# Search of films that contain phosphorus for a set value of electron affinity

Calculations with PBE in VASP are used to find, among 8 films that contain phosphorus, one whose electron affinity is 3.89 eV within 0.02 eV. Candidates are taken one at a time.

Earlier calculations provide the band gap of every candidate, as listed in the following table.

```
candidate	crystal structure	film	band gap (eV)
Li3PS4(100)	I-42m	8.4 Å	1.9
Al2GaP2N(100)	I-4m2	3.7 Å	1.4
Ga4SbAsP2(11-20)	R3m	10.2 Å	0.7
AlIn4SbP4(010)	Cm	8.4 Å	1.3
Ca4AsPI2(010)	C2/m	10.9 Å	1.2
In3AsP2(100)	I-4m2	6.4 Å	0.6
Ga2InAs2P(11-20)	P3m1	8.2 Å	1.1
GaIn2SbP2(11-20)	P3m1	4.3 Å	1.6
```

Among films that contain phosphorus, a larger band gap has mostly gone with a smaller electron affinity in earlier results, and the choice of candidates is guided by this.

The first candidate is Ca4AsPI2(010), with an electron affinity of 2.55 eV. This is too low, so the next candidate has a smaller band gap: In3AsP2(100), with 0.6 eV. It gives 4.45 eV. On a straight line through the two latest results, the target corresponds to a band gap of about 0.8 eV. Among the remaining candidates Ga4SbAsP2(11-20) is nearest, with 0.7 eV. Its value is 4.15 eV. Too high, so the search moves to a larger band gap. Ga2InAs2P(11-20), at 1.1 eV, yields 3.90 eV. This is the crystal sought, as its value is close enough to 3.89 eV.